Locating a wanted surface energy among films with (10-11) faces

One candidate at a time, calculations with PBE in Quantum ESPRESSO determine the surface energy until one of 11 films with (10-11) faces gives 2.015 J/m² within 0.070 J/m². The following table gives the mean nearest-neighbour distance of each candidate from earlier calculations.

| candidate | crystal structure | film | mean nearest-neighbour distance (Å) |
|---|---|---|---|
| SrAl2Si2(10-11) | P-3m1 | 13.1 Å | 2.62 |
| Rh(10-11) | hcp | 6.2 Å | 2.65 |
| GeSb2Te4(10-11) | R-3m | 7.5 Å | 2.84 |
| In2O3(10-11) | R-3c | 6.9 Å | 2.13 |
| In(10-11) | R-3m | 5.8 Å | 3.26 |
| Sb(10-11) | R-3m | 14.4 Å | 2.96 |
| Li2HfN2(10-11) | P-3m1 | 7.5 Å | 1.94 |
| CaAl2Ge2(10-11) | P-3m1 | 6.5 Å | 2.60 |
| LaI3(10-11) | P6_3/m | 8.0 Å | 3.13 |
| Bi(10-11) | R-3m | 7.5 Å | 3.13 |
| AgAu(10-11) | R-3m | 10.1 Å | 2.87 |

The search relies on a trend from earlier results for films with (10-11) faces: where the mean nearest-neighbour distance is larger, the surface energy is mostly lower.

A calculation for LaI3(10-11), the first candidate, gives a surface energy of 0.213 J/m².

The value is too low, so In2O3(10-11), with a smaller mean nearest-neighbour distance of 2.13 Å, comes next and gives 0.810 J/m².

Too low. A candidate with a smaller mean nearest-neighbour distance follows, namely Li2HfN2(10-11) at 1.94 Å, and yields 1.976 J/m².

With this match, the search concludes after three runs.